The aim is to find, among 15 crystals of space group P-3m1, a crystal whose band gap equals 2.15 eV to within 0.10 eV. Candidates are evaluated successively by PBE+D3 calculations with CP2K 2026.2. Earlier calculations provide the volume per atom for every candidate, as summarised in the following table.

| candidate | volume per atom (Å³) |
|---|---|
| LuF3 | 14.18 |
| BiTe | 34.83 |
| LiGaSe2 | 19.21 |
| Bi3Te2S | 32.30 |
| Mg2ZnO3 | 9.74 |
| MgB2C2 | 7.38 |
| ZnCd5Se6 | 22.46 |
| GaInS2 | 24.39 |
| Mg2CdN2 | 13.05 |
| SrMg2N2 | 14.68 |
| Li2GaInO4 | 12.45 |
| LiGaS2 | 16.31 |
| GeSnSe4 | 24.61 |
| Li2AuCl3 | 18.30 |
| Li2Mg2Pb2O5 | 12.20 |

The choice of the next candidate is informed by earlier results for crystals of space group P-3m1, in which the band gap tends to be smaller where the volume per atom is larger. The search starts with GeSnSe4, which gives 0.00 eV. The result being too low, the search proceeds to SrMg2N2, whose volume per atom of 14.68 Å³ is smaller. It returns 1.64 eV. A linear estimate from the two most recent results suggests a volume per atom of approximately 11.59 Å³. The nearest remaining candidate is Li2Mg2Pb2O5, with 12.20 Å³, which yields 0.29 eV. Contrary to the rule of thumb, Li2Mg2Pb2O5 moved the result away from the target. Evidently the volume per atom does not account for everything, and the search goes on. With the result too low, MgB2C2 is selected for its smaller volume per atom (7.38 Å³). Its calculated value is 2.12 eV. Its result meets the target of 2.15 eV, so this is the crystal that was looked for.